**Screening films with (010) faces by their electron affinity**

Here 10 films with (010) faces are checked one at a time for an electron affinity of 4.30 eV, to within 0.08 eV, using PBE in VASP.

From earlier calculations, we already know the band gap of every candidate. The table lists them.

| candidate | crystal structure | film | band gap (eV) |
|---|---|---|---|
| In4As2PN(010) | Cm | 8.3 Å | 0.8 |
| LuTaO4(010) | Pc | 10.2 Å | 4.6 |
| Sc3AlInN5(010) | Imm2 | 9.0 Å | 1.2 |
| AgBiS(010) | Pnma | 6.6 Å | 0.5 |
| HfVSi4(010) | Amm2 | 7.1 Å | 0.0 |
| RbKLa2Te4(010) | C2/m | 4.7 Å | 2.4 |
| Cd4Te3Se(010) | Cm | 4.6 Å | 2.2 |
| KYC4(010) | C2/m | 9.7 Å | 2.4 |
| Bi3SbTe5Se(010) | Cm | 4.3 Å | 1.5 |
| Ag2O3(010) | Fdd2 | 9.7 Å | 0.2 |

The choice is guided by earlier results for films with (010) faces. There, crystals with a larger band gap mostly had a smaller electron affinity.

1. The search opens with Cd4Te3Se(010), whose electron affinity is 3.49 eV.
2. Since the result is too low, we turn to Sc3AlInN5(010), which has a smaller band gap (1.2 eV). It gives 2.81 eV.
3. The rule of thumb fails for Sc3AlInN5(010), whose result moved away from the target. The band gap is clearly not the whole story. Since the result is too low, we turn to HfVSi4(010), which has a smaller band gap (0.0 eV). It gives 4.55 eV.
4. By a linear estimate, the target needs a band gap of about 0.2 eV. Among the remaining crystals, Ag2O3(010) is closest at 0.2 eV. Its result is 6.43 eV.
5. With Ag2O3(010) the result moved further from the target, so the band gap is only a rough guide. We continue. Since the result is too high, we turn to In4As2PN(010), which has a larger band gap (0.8 eV). It gives 4.35 eV.

This is the one. No further candidates are needed.